### Looking through crystals that contain silicon for the shear modulus we are after

We have 10 crystals that contain silicon. We want one with a shear modulus of 83 GPa, give or take 2 GPa. Each candidate is calculated separately with PET-OMat-S in UPET 0.3.1.

Here is the volume per atom of each candidate. We know these from earlier calculations.

```
candidate    structure  volume per atom (Å³)
NiIr2RuSi8          Cm                  15.0
Pt8Si3Ge            Pm                  15.3
Al2Ru3W3Si         P-6                  14.7
Ti3NbSi8            Cm                  14.6
IrSi             P2_13                  13.6
Si3N4            I-43d                   9.8
RuSi2         fluorite                  15.3
Si3Ge5Sn2          R3m                  25.0
Si3Sn4Pb          Pmm2                  30.6
LiFe3Co3Si4        R3m                  11.6
```

We can lean on earlier results for crystals that contain silicon. In those, the shear modulus is mostly lower where the volume per atom is larger. So we pick candidates with that in mind.

We start with Si3Ge5Sn2. The result is 37 GPa.

The value is below the target. Next comes a crystal with a smaller volume per atom: Pt8Si3Ge, at 15.3 Å³. Its result is 39 GPa.

Too low. We move to Si3N4, whose volume per atom is smaller at 9.8 Å³. That gives 162 GPa.

A linear estimate from the last two points says the volume per atom should be about 13.3 Å³. The closest remaining candidate is IrSi, with 13.6 Å³. Its result is 83 GPa.

So IrSi is the answer. Its value of 83 GPa lies within the tolerance.